Choosing among crystals of space group P-3m1 by mean nearest-neighbour distance

This example searches among 11 crystals of space group P-3m1. The goal is a mean nearest-neighbour distance of 2.4016 Å, within 0.0300 Å. Each run calculates one candidate with AM05 in SIESTA.

We start from the mean atomic mass, which is known for all candidates:

```
candidate  mean atomic mass (u)
Sb2O3                     58.30
Al3Ag                     47.20
AgAu3                    174.69
KNaSeO4                   29.29
Mg4ZnCdO6                 30.92
SiGe                      50.36
As2O3                     39.57
SrAl2Si2                  39.55
SrZn2N2                   49.28
CaAl2Ge2                  47.86
SrZn2Sb2                  92.38
```

Among crystals of space group P-3m1, a higher mean atomic mass mostly goes with a larger mean nearest-neighbour distance. This is known from earlier results, and it guides our choice. First we calculate As2O3. This gives 2.1622 Å. We are too low. A crystal with a higher mean atomic mass should help. SiGe has 50.36 u and gives 2.3932 Å. This is the crystal sought. We found it after two runs.